We have 13 films that contain indium to choose from. We want one with a surface energy of 2.603 J/m², give or take 0.080 J/m². Each candidate is calculated in turn with r2SCAN+D3(BJ)-ATM in the unnamed code.

The table below lists the mean nearest-neighbour distance for every candidate, taken from earlier calculations.

| candidate | crystal structure | film | mean nearest-neighbour distance (Å) |
|---|---|---|---|
| Y2ScInN4(010) | C2/m | 8.4 Å | 2.218 |
| ScInN2(11-20) | P3m1 | 3.6 Å | 2.022 |
| In4AsP3(11-20) | P3m1 | 4.2 Å | 2.500 |
| Sc4InN5(110) | I4/mmm | 9.1 Å | 2.196 |
| In4CdSb4S(11-20) | R3m | 4.5 Å | 2.684 |
| GaIn4P5(11-20) | R3m | 8.2 Å | 2.466 |
| ScIn2Cu3O6(010) | C2/m | 9.8 Å | 1.889 |
| Al2GaInN4(100) | I-4 | 4.6 Å | 1.805 |
| AlGaIn4As6(010) | Cm | 18.9 Å | 2.514 |
| Ga2InAs3(100) | Imm2 | 10.2 Å | 2.465 |
| In2AgAsSe2(100) | I-4m2 | 8.5 Å | 2.580 |
| AlGaInP3(11-20) | P3m1 | 5.9 Å | 2.364 |
| GaInF6(11-20) | R-3 | 7.8 Å | 1.874 |

Earlier results give us a rule of thumb for films that contain indium. When the mean nearest-neighbour distance is larger, the surface energy is mostly lower. This guides which candidate we try.

First up is AlGaIn4As6(010), with a surface energy of 0.717 J/m². That is too low. So next we pick a crystal with a smaller mean nearest-neighbour distance: Al2GaInN4(100), at 1.805 Å. It gives 2.648 J/m². That is close enough to 2.603 J/m². This crystal is the one we wanted.